The aim was to find the biaxial strain in the (10-10) plane at which Ru (hcp) attained a strain normal to the plane of 0.49 % within 0.09 %. Calculations were performed with LDA in GPAW. Only the settings -1.5, -0.75, +0.75 and +1.5 % were available for the calculations.

A first calculation was performed at +1.5 % and yielded -0.90 %.

The value obtained so far was too low. Since a crystal that is stretched in a plane usually gets thinner across it, the search moved to +0.75 %, which gave -0.46 %.

A linear estimate from the last two runs placed the target near -0.87 %. The run at -0.75 %, the closest available setting, yielded 0.47 %.

With this value within the tolerance, the search ended.